**Screening of crystals that contain zirconium for a target effective hole mass**

The question addressed is which of 13 crystals that contain zirconium has an effective hole mass of 0.416 mₑ, within 0.070 mₑ. The effective hole mass is calculated one candidate at a time with r2SCAN+rVV10 in VASP 6.6.1. Relaxation of the crystal structures was carried out earlier with r2SCAN.

Values of band gap from earlier calculations are given below for each candidate.

```
candidate            band gap (eV)
ZrSnO3 (P4mm)                 1.55
ZrHfGe2O8 (P-1)               3.22
ZrGeO4 (Pmmm)                 1.62
Zr3SnPb2O9 (P4/mmm)           2.50
ZrSiPb2O6 (Amm2)              2.72
ZrPbN2 (R-3m)                 0.31
KLaZr2O6 (I-42m)              4.21
Zr2HfPb3S9 (P3m1)             1.04
ZrHfSnO6 (P3m1)               3.25
ZrGeTe4 (Cmc2_1)              0.56
NaZr2BiO6 (R3)                3.66
ZrC (P6_3mc)                  0.83
Zr2BiAs3S12 (Pm)              0.90
```

Earlier results for crystals that contain zirconium show that those with a larger band gap mostly have a larger effective hole mass. This trend is used to guide the choice of candidates. A first calculation was made for Zr3SnPb2O9, giving 0.499 mₑ. Since the result was too high, ZrGeO4 was chosen next for its smaller band gap of 1.62 eV. A value of 2.052 mₑ was obtained. Contrary to the rule of thumb, ZrGeO4 gave a value further from the target, which shows that the band gap does not decide the matter alone. The search was then continued. Since the result was too high, ZrPbN2 was chosen next for its smaller band gap of 0.31 eV. A value of 0.332 mₑ was obtained. From a straight line through the last two points, the target is expected at a band gap of about 0.37 eV. The run was made for ZrGeTe4, whose band gap of 0.56 eV is closest, giving 0.385 mₑ. This crystal is therefore taken to be the one sought, and the search is concluded after four runs.